Here the question is at what biaxial strain in the (0001) plane the minimum direct gap of MgSiO3 (R-3) comes to 6.233 eV within 0.030 eV, and it is answered by PBE calculations run in GPAW. Only the settings -3, -2, -1 and 0 % were accessible in the calculations.

A value of 5.850 eV is obtained in the first run, at 0 %.

Here the opening run sat at a limit of the range and came out too low. The search therefore turns to the remaining side, where -2 % gives 6.239 eV.

With this value inside the tolerance, the search is complete.